Which of 11 crystals of space group Cm has a density of 3.286 g/cm³, within 0.400 g/cm³, is examined here with PET-OMat-S in UPET 0.3.1, the density being calculated for one candidate at a time. For all candidates the mean atomic mass is available beforehand, as given below.

```
candidate   mean atomic mass (u)
Si13Ge                        31
HfTiSi3Ge                     64
Ta4Co6CuRu                   104
ZrHf5CN5                      89
MgZn2S3                       42
AlGa2InP4                     51
In2AsP                        84
Si3Ge4C                       48
Si7GeSn2                      51
In5As4P                       90
Al5GaAs6                      55
```

In earlier results for crystals of space group Cm, crystals with a higher mean atomic mass were mostly found to have a higher density, and this was taken into account in choosing the next candidate.

The search is begun with In2AsP, giving 4.970 g/cm³. To lower the result, a crystal with a lower mean atomic mass is selected: HfTiSi3Ge (64 u). Its calculation yields 6.701 g/cm³. Against the expected trend, HfTiSi3Ge gives a value further from the target. Evidently the mean atomic mass is not the sole factor, and further candidates are examined. To lower the result, a crystal with a lower mean atomic mass is selected: MgZn2S3 (42 u). Its calculation yields 3.286 g/cm³. The target of 3.286 g/cm³ is reached within the tolerance, and the search was completed after three runs with this crystal.